Goal: the biaxial strain in the (001) plane at which the strain normal to the plane of Al5CuWMo (P4/mmm) reaches −1.9 %, within 0.2 %. Calculations with SevenNet-0 in SevenNet 0.13.0 answer this. The available settings are limited to -1.6, -0.8, +0.8 and +1.6 %.

Run 1 at −0.8 % gives 1.0 %.
The value so far is too high. Since a crystal that is stretched in a plane usually gets thinner across it, the next run used +1.6 %, which gave −1.8 %.
This is within tolerance of the target, so the search ends.